We determine the shear strain between [100] and [001] at which the mean nearest-neighbour distance of AlIn4Sb5 (Imm2) reaches 2.7611 Å within 0.0005 Å, using PBEsol calculations in VASP. Calculations are available only at the following settings: 0, +1.12, +2.25 and +3.38 %.

The search starts at +1.12 %, giving 2.7588 Å. The value falls short of the target, and the direction of change is not yet known. A run at +2.25 % gives 2.7554 Å. A linear fit to the two most recent results places the target near +0.4 %. At 0 %, the nearest setting available, the result is 2.7614 Å. As this is within tolerance of the target value, no further runs are needed.